One at a time, 14 crystals of space group I4_1/amd are calculated with PBE in SIESTA until one shows a minimum direct gap of 2.75 eV, within 0.20 eV.

For each candidate, earlier calculations give the formation energy shown in the table.

| candidate | formation energy (eV/atom) |
|---|---|
| ZrO2 | −3.4723 |
| ZnCr2O4 | −1.9696 |
| NaLuO2 | −2.8235 |
| TiO2 | −3.1308 |
| BaWO4 | −2.7422 |
| YPO4 | −2.9752 |
| SiO2 | −2.4794 |
| MgZnO2 | −2.0799 |
| ZrSiO4 | −3.1054 |
| ScPO4 | −2.9151 |
| MgCr2O4 | −2.3022 |
| Mn2ZnO4 | −1.7113 |
| YAsO4 | −2.2560 |
| HfSiO4 | −3.1187 |

The choice is guided by earlier results for crystals of space group I4_1/amd: in these, a higher formation energy mostly comes with a smaller minimum direct gap.

The first candidate is SiO2, and its minimum direct gap comes out as 6.14 eV. Next, because the value is too high, comes Mn2ZnO4, whose formation energy of −1.7113 eV/atom is higher. Its result is 0.98 eV. A straight line through the last two results puts the target at a formation energy of about −1.9748 eV/atom. Of those left, ZnCr2O4 comes nearest (−1.9696 eV/atom), and it gives 1.36 eV. That is too low, so a crystal with a lower formation energy comes next: YAsO4, whose formation energy is −2.2560 eV/atom. It gives 3.31 eV. Taking a straight line through the last two results, a formation energy of about −2.1738 eV/atom should meet the target. This makes MgZnO2, at −2.0799 eV/atom, the next choice, and it gives 2.84 eV. The crystal thus meets the target within the tolerance, and the search ended.